Search over share of Al replaced by Li for a target lattice parameter c of CaAl2 (cubic Laves)

At which share of Al replaced by Li does CaAl2 (cubic Laves) reach a lattice parameter c of 8.5913 Å, within 0.0090 Å? This is determined by calculations with PBEsol in SIESTA 5.4.2. Calculations are available only at 0, 25, 62.5, 87.5 and 100 %.

Starting value: 8.3191 Å at 62.5 %. Below target, direction unknown. Next run at 87.5 %: 8.5692 Å. The value moved toward the target but did not reach it, so 100 % is tried next. It gives 8.5915 Å. This is within the tolerance, and the search ends.